Runs with SCAN+rVV10 in VASP are used to find the biaxial strain in the (001) plane at which the minimum direct gap of CdGeP2 (I-42d) equals 1.14 eV within 0.01 eV. Calculations are available only at the following settings: -1, -0.5, 0, +0.5 and +1 %.

At 0 %, the result is 1.18 eV.

The result exceeds the target. A second run at +0.5 %, needed to find the direction, yields 1.14 eV.

With this value inside the tolerance, no further runs are needed.